For SnPbO2 (Cmc2_1), the goal is a band gap of 1.705 eV, with a tolerance of 0.010 eV. The setting to vary is the pressure, and each run is an r2SCAN+rVV10 calculation in the unnamed code. The available runs cover 0, 1.5, 3 and 4.5 GPa and nothing in between.

The search opens at 0 GPa, where the result is 1.787 eV. The search began at one boundary of the settings, where the value proved too high. Moving to the only side left, it tries 3 GPa and finds 1.638 eV. A straight line through the last two runs reaches the target at about 1.7 GPa. The nearest available setting is 1.5 GPa, which gives 1.699 eV. This result falls inside the tolerance, and the search stops here.